Which of 13 crystals of space group Cm has a mean nearest-neighbour distance of 2.437 Å, within 0.050 Å? This was determined by calculating the mean nearest-neighbour distance of one candidate at a time in CP2K with PBE+D3(BJ). Already known for each candidate is the mean atomic mass, as listed here:

| candidate | mean atomic mass (u) |
|---|---|
| GaIn4Sb3As2 | 104.41 |
| BiSb3Te4Se2 | 124.26 |
| Li2In3Ag3 | 85.24 |
| InB5PN5 | 22.49 |
| Al3Ga2InN6 | 34.94 |
| SnSeS | 76.58 |
| In5AsP3N | 75.60 |
| GaIn3Te2Se2 | 103.42 |
| MgZn2CdS4 | 49.46 |
| Sn2SeS3 | 68.76 |
| AlB5PN5 | 15.17 |
| AlAgBr2Cl2 | 60.93 |
| Ga3BSbAs3 | 70.81 |

Previous results on crystals of space group Cm were used as a guide. For these, a higher mean atomic mass has mostly been accompanied by a larger mean nearest-neighbour distance.

The first candidate is Li2In3Ag3, for which a mean nearest-neighbour distance of 2.838 Å is obtained. The value is too high. A candidate with a lower mean atomic mass, AlAgBr2Cl2 at 60.93 u, was calculated next and yields 2.457 Å. This crystal meets the tolerance and is the one that was looked for.